Ga2O3 (R-3): adjusting the strain along [0001] under uniaxial stress to reach a given volume per atom

The task is to find the strain along [0001] under uniaxial stress at which Ga2O3 (R-3) has a volume per atom of 10.628 Å³, to within 0.020 Å³, using calculations with SevenNet-0 in SevenNet. For this task, the runs have been set up at -2.4, -1.2, 0, +1.2 and +2.4 % and at no other settings.

We begin with a run at 0 %, which gives 10.545 Å³. Our current result is too low, and we know that stretching a crystal usually gives it more volume. This tells us which side of the range to search, and the next run, with +2.4 %, gives 10.721 Å³.

A linear estimate from the last two runs puts the target at roughly +1.1 %. The nearest setting available is +1.2 %, which gives 10.632 Å³. The result is within the accepted tolerance, so we can stop.

The table below lists every run described above, in the order in which it was carried out.

| strain (%) | volume per atom (Å³) |
|---|---|
| 0 | 10.545 |
| 2.4 | 10.721 |
| 1.2 | 10.632 |